**Finding a target minimum direct gap among crystals that contain arsenic**

The task is to find which of 8 crystals that contain arsenic has a minimum direct gap of 1.25 eV, within 0.05 eV. We calculate the minimum direct gap for one candidate at a time with revPBE in SIESTA. We already know the mean atomic mass of all candidates. Here it is:

<table>
<tr><th>candidate</th><th>mean atomic mass (u)</th></tr>
<tr><td>AlAs (wurtzite)</td><td>51.0</td></tr>
<tr><td>CsCd4As3 (P4/mmm)</td><td>100.9</td></tr>
<tr><td>K4HgAs2 (R-3m)</td><td>72.4</td></tr>
<tr><td>NaMgAs (P4/nmm)</td><td>40.7</td></tr>
<tr><td>Ga2InAsP2 (Imm2)</td><td>65.2</td></tr>
<tr><td>Al5As2P3 (I-4m2)</td><td>37.8</td></tr>
<tr><td>Al5Sb3As2 (I-4m2)</td><td>65.0</td></tr>
<tr><td>Al3As2P (Imm2)</td><td>43.6</td></tr>
</table>

Among crystals that contain arsenic, a higher mean atomic mass mostly goes with a smaller minimum direct gap, according to earlier results. That helps us decide which candidate to try.

Our first candidate, Ga2InAsP2, gives a minimum direct gap of 0.42 eV. Since the result is too low, the next candidate should have a lower mean atomic mass. We take NaMgAs (40.7 u) and get 0.91 eV. That is too low, so we move to a crystal with a lower mean atomic mass: Al5As2P3, at 37.8 u. It gives 1.66 eV. After three runs, the search ends without a match. Going by the results so far and the rule we used to choose candidates, the crystal we want should have a mean atomic mass between 37.8 u and 40.7 u, but none of the untried candidates falls in that range. The closest result was the one for NaMgAs, at 0.91 eV.